# Which of the crystals that contain gallium has the wanted minimum optical phonon frequency

This entry searches 15 crystals that contain gallium for a minimum optical phonon frequency of 76.60 cm⁻¹, within 5.00 cm⁻¹. Each candidate is calculated in turn with PBEsol in the unnamed plane-wave code. Earlier calculations provide these values of the bulk modulus:

| candidate | structure | bulk modulus (GPa) |
|---|---|---|
| Al4GaCu5 | P4/mmm | 124 |
| AlGa2AsN2 | C222_1 | 130 |
| Al2GaBiAs2 | P3m1 | 58 |
| ZnAlGaSe4 | I-4 | 42 |
| LiGaSe2 | I-42d | 39 |
| Mg2GaAgTe4 | I-42m | 42 |
| Sc2GaInO6 | R3 | 185 |
| Al3Ga2InSb6 | Pm | 51 |
| MgScGaSnN4 | Pm | 142 |
| GaAg6Sb | Pmm2 | 103 |
| Al3Ga2InP6 | P3m1 | 82 |
| Na2GaCoO4 | C2/m | 137 |
| AlGa4N5 | R3m | 191 |
| Ga6AsPN4 | P3m1 | 124 |
| AlGa2In3As6 | P3m1 | 61 |

Earlier results for crystals that contain gallium show that a higher bulk modulus mostly goes with a higher minimum optical phonon frequency. This guides the choice of candidates. The first run is for GaAg6Sb. Its minimum optical phonon frequency is 60.15 cm⁻¹. The value falls short. Moving to a higher bulk modulus, the next candidate is Al4GaCu5 (124 GPa). It gives 76.59 cm⁻¹. The search ends with this crystal, after two runs. Its result is within the tolerance.